For 15 crystals with the cubic perovskite structure, the question is which one reaches a lattice parameter a of 4.20 Å within 0.07 Å. One candidate after another is calculated with LDA, using VASP. The table below gives the mean atomic mass of each candidate, which is available in advance.

\begin{tabular}{lr}
\hline
candidate & mean atomic mass (u) \\
\hline
KZnF3 & 32.29 \\
BaScO3 & 46.06 \\
CsSnBr3 & 98.27 \\
CaTiO3 & 27.19 \\
BaLiF3 & 40.25 \\
NaMgF3 & 20.86 \\
CsPbBr3 & 115.96 \\
KMgF3 & 24.08 \\
CsGeBr3 & 89.05 \\
BaZrO3 & 55.31 \\
LaMgO3 & 42.24 \\
NaTiSe3 & 61.55 \\
BaTlO3 & 77.94 \\
LiLaO3 & 38.77 \\
NaTeO3 & 39.72 \\
\hline
\end{tabular}

Among crystals with the cubic perovskite structure, a higher mean atomic mass has mostly gone with a larger lattice parameter a in earlier results. The choice of candidate follows this.

1. The first candidate is CsSnBr3, with a calculated lattice parameter a of 5.67 Å.
2. Too high a result leads to LiLaO3, a candidate with a lower mean atomic mass (38.77 u). The calculation gives 3.69 Å.
3. According to a linear estimate from the last two results, the target corresponds to a mean atomic mass of about 54.10 u. The nearest remaining candidate is BaZrO3, at 55.31 u, which yields 4.16 Å.

Since its value falls within the tolerance, this crystal is the one sought.